Here the target is a Fermi velocity of 3.84 ×10⁵ m/s, within 0.30 ×10⁵ m/s. There are 8 crystals of the CdI2 type to choose from. We work through them one at a time with LDA in VASP 6.6.1.

Each candidate's mean nearest-neighbour distance is already known from earlier work. Here they are.

```
candidate  mean nearest-neighbour distance (Å)
HfTe2                                   2.8407
ZrTe2                                   2.8639
TiW2                                    2.6860
MgAl2                                   2.8539
MnFe2                                   2.3964
Al2Cd                                   2.8462
GeSe2                                   2.5569
Ag2Au                                   2.8219
```

For crystals of the CdI2 type, earlier results link mean nearest-neighbour distance and Fermi velocity. Where the mean nearest-neighbour distance is larger, the Fermi velocity is mostly higher too. That steers the search.

The first candidate is MgAl2. Its Fermi velocity comes out at 11.64 ×10⁵ m/s. That is too high. So we pick a crystal with a smaller mean nearest-neighbour distance: MnFe2, whose mean nearest-neighbour distance is 2.3964 Å. It gives 3.06 ×10⁵ m/s. The value falls short. We choose GeSe2 next, since its mean nearest-neighbour distance, 2.5569 Å, is larger. It gives 3.66 ×10⁵ m/s. With 3.66 ×10⁵ m/s, GeSe2 is on target. We needed three runs.